### Picking out a crystal with the right density from crystals that contain oxygen

Our goal is a crystal with a density of 8.74 g/cm³, within 0.10 g/cm³, chosen from 14 crystals that contain oxygen. The calculations use PET-OMAD-S in UPET, and we run them for one candidate at a time. Before we start, it helps to look at the known mean atomic mass of each candidate, listed below.

```
candidate           mean atomic mass (u)
Ba3CaNb2O9 (P-3m1)                  52.1
Li2TaSbO6 (R3)                      41.3
HfO2 (I4_1/amd)                     70.2
ZrTiSnPbO6 (Imm2)                   56.1
Na5AuSO2 (P4/mmm)                   41.8
BaMgWMoO8 (I-4)                     47.5
Si3SnO8 (C2/m)                      27.6
NaTi2BiO6 (R3)                      42.4
KLaZrNbO6 (F-43m)                   45.8
Pb3O4 (P4_2/mbc)                    97.9
GaIn3Cu4O8 (P2/m)                   49.8
Sr2Cu3O5 (Immm)                     44.6
SnO2 (I4_1/amd)                     50.2
Lu2ScAlO6 (P4/mmm)                  51.8
```

Among crystals that contain oxygen, a higher mean atomic mass mostly goes together with a higher density, as earlier results show. This gives us a useful hint for choosing the next candidate. Our first choice is HfO2, and the calculation gives 8.45 g/cm³. Too low, so next comes Pb3O4 with a higher mean atomic mass of 97.9 u, giving 8.69 g/cm³. This falls within the tolerance, so the search is complete after two runs, and this crystal is our answer.